Finding the strain along a shortest lattice vector under uniaxial stress that sets the mean nearest-neighbour distance of ZrSiTe (single layer)

Here the strain along a shortest lattice vector under uniaxial stress is varied until the mean nearest-neighbour distance of ZrSiTe (single layer) lies within 0.001 Å of 2.791 Å. Every run uses CHGNet 0.3.0 and the program the chgnet package. We are restricted to the settings 0, +1, +2 and +3 %, since runs are possible at these and at no others.

A first calculation at 0 % yields 2.789 Å.

It is known that stretching a crystal usually moves its atoms apart. With the present result too low, that points us towards +1 %, and the calculation there gives 2.794 Å.

The neighbouring settings 0 % and +1 % give results on either side of the target of 2.791 Å, and neither is within the tolerance. Of the two, 0 % comes closer, with 2.789 Å. If the result varied linearly between them, the target would be reached at about +0.4 %.